## Searching among crystals that contain vanadium for a target density of states near the Fermi level

Which of 12 crystals that contain vanadium has a density of states near the Fermi level of 0.78 states/eV per atom, within 0.02 states/eV per atom? The density of states near the Fermi level is calculated for one candidate at a time, with PBE in Quantum ESPRESSO. The table below lists the volume per atom of every candidate, taken from earlier calculations.

| candidate | volume per atom (Å³) |
|---|---|
| TaNb2VC4 (R3m) | 10.7 |
| Nb2VN3 (Cm) | 10.2 |
| HfV2MoN4 (P2/m) | 9.9 |
| Ti2V2WC5 (R3m) | 9.7 |
| VAlN (P4/nmm) | 11.4 |
| VPt2 (Immm) | 14.7 |
| BaVSe3 (P6_3/mmc) | 25.5 |
| VCuS2 (P-3m1) | 15.2 |
| VMoAs2 (P3m1) | 15.8 |
| VWSi (I4mm) | 14.0 |
| VFeIrGe (F-43m) | 13.3 |
| TaVSiC (R3m) | 12.9 |

In earlier results for crystals that contain vanadium, the volume per atom and the density of states near the Fermi level mostly rise together: a larger volume per atom goes with a higher density of states near the Fermi level. This is used to select the next candidate.

The search opens with Ti2V2WC5. Its density of states near the Fermi level is 0.34 states/eV per atom. Too low. We move to a larger volume per atom and take VMoAs2, whose volume per atom is 15.8 Å³. The result is 0.66 states/eV per atom. The value is below the target, which points to a larger volume per atom. Accordingly, BaVSe3 (volume per atom 25.5 Å³) is calculated and gives 0.77 states/eV per atom. This crystal is therefore the one that was sought, and the search ends here.